Which of 11 point defects in crystals that contain tellurium has a change in volume per atom of 0.8 %, within 0.1 %? I calculated the change in volume per atom for one candidate at a time, using CHGNet 0.3.0 in the chgnet package. Below is the distance to the site's neighbours of each candidate, taken from earlier calculations.

```
candidate,crystal structure,defect,mean distance to neighbours (Å)
Ca4Te3Se,Pm-3m,"Y-doped, cell of 32 atoms",3.066
Cd3Hg2Te3Se2,R3m,"In-doped, cell of 30 atoms",2.870
ZnCd2Te2Se,Imm2,"Mg-doped, cell of 30 atoms",2.720
Mg2ZnCd2HgTe6,C2,"Bi-doped, cell of 36 atoms",2.995
CdPb4Te5,I4/m,"I-doped, cell of 40 atoms",3.470
ZnInAsTe,R3m,"Br-doped, cell of 28 atoms",2.920
HgCdTe2,P3m1,11.1% Al,2.642
MnZn2NiTe4,Pmm2,"6.25% P, +2% biaxial strain in the (001) plane",2.394
Cd5Te4S,R3m,"I-doped, cell of 30 atoms",3.185
Zn5HgTeS5,P3m1,"Li-doped, cell of 36 atoms",2.425
ZnCu2GeTe4,I-4,"12.5% Co, +0.8% biaxial strain in the (001) plane",2.419
```

Among point defects in crystals that contain tellurium, a larger distance to the site's neighbours has mostly gone with a larger change in volume per atom in earlier results. That guided the choice here. I started with I-doped Cd5Te4S. Its change in volume per atom comes out as 1.3 %. The value is too high, so a smaller distance to the site's neighbours is needed. Bi-doped Mg2ZnCd2HgTe6, at 2.995 Å, gives 1.2 %. That is too high, so the next candidate has a smaller distance to the site's neighbours: In-doped Cd3Hg2Te3Se2, at 2.870 Å. It gives 0.2 %. The linear estimate from the last two results is a distance to the site's neighbours of about 2.945 Å. The closest remaining candidate is Br-doped ZnInAsTe, at 2.920 Å, giving 0.9 %. So this crystal is the one that was wanted, and no further candidates need to be checked.